At which biaxial strain in the (0001) plane does the volume per atom of Y3AlO6 (R3) come to 12.557 Å³, within 0.020 Å³? I answered this with calculations using PBEsol in VASP. Only -1.6, -0.8, 0, +0.8 and +1.6 % can be used as settings.

The first run, at −1.6 %, gives 12.281 Å³. At this point the result was too low. It is known that stretching a crystal usually gives it more volume, so the next run used −0.8 % and gave 12.372 Å³. A linear estimate from the last two points gives about +0.83 %, so I chose the nearest available setting, +0.8 %. This yields 12.558 Å³. This falls within the tolerance, which ends the search after three runs.